**Biaxial strain in the (001) plane required for a target density in IrMoO5 (Amm2)**

Search over biaxial strain in the (001) plane for IrMoO5 (Amm2). Goal: density 6.676 g/cm³ ± 0.030 g/cm³. Each run uses PBE in CP2K 2026.2. Runs are available only at -1.5, 0, +1.5 and +3 %.

Starting at 0 %, the calculation gives 6.609 g/cm³. Current result: too low. Because stretching a crystal usually lowers its density, the search moves to -1.5 %. Result: 6.769 g/cm³. No setting meets the tolerance. The target 6.676 g/cm³ lies between the results of the neighbouring settings -1.5 % and 0 %, but neither is close enough. The closest is 0 %, at 6.609 g/cm³. Linear interpolation between the two reaches the target at about -0.6 %.